We look for the biaxial strain in the (001) plane at which the density of GaAs (zinc blende) reaches 5.12 g/cm³, within 0.01 g/cm³, and answer this with PBE calculations in GPAW 26.7.0. At present the workflow accepts just the settings -3, -2, -1 and 0 %.

Our first run uses 0 % and returns 5.01 g/cm³.

The current value is too low, and stretching a crystal usually lowers its density. The next run therefore uses −2 % and returns 5.12 g/cm³. This lies within the tolerance, and the search closes after two runs.